At which share of Cu replaced by Ag does the mean nearest-neighbour distance of LiCuS (P4_2/mmc) come to 2.5619 Å, within 0.0090 Å? We answer this with calculations using PET-OMAD-S in UPET 0.3.1. Calculations were possible only at 0, 25, 50, 75 and 100 %.

The first run, at 0 %, gives 2.3815 Å. With the first run at an extreme setting and its value too low, every remaining setting lies on one side of it. Of these, we take 50 % next, and it gives 2.4476 Å. We are closer, but not there yet, so we continue in the same direction to 75 %, which gives 2.4668 Å. Still short of the target after a step in the right direction, we move on to 100 % and get 2.5654 Å. Since the result now agrees with the target within the tolerance, no further runs are needed. To hit 2.5619 Å exactly, interpolation between the runs suggests about 99.1 %.